Finding the share of In replaced by Ga that gives InTe (I4/mcm) the wanted lattice parameter a

At which share of In replaced by Ga does the lattice parameter a of InTe (I4/mcm) reach 8.42 Å, within 0.01 Å? I ran PBE calculations in GPAW to find out. Calculations were possible at 0, 25, 50, 75 and 100 %, and at no other settings.

First run at 25 %: 8.45 Å. Above target. To see which way to go, the next run is at 75 %, with 8.37 Å.

The last two runs, joined by a straight line, hit the target at roughly 44 %. 50 % is the nearest setting I can use, and it gives 8.42 Å. That meets the target of 8.42 Å within the tolerance. The search is finished.

A summary of each run follows, listed in the order it was done.

```
share replaced (%)  a (Å)
25                   8.45
75                   8.37
50                   8.42
```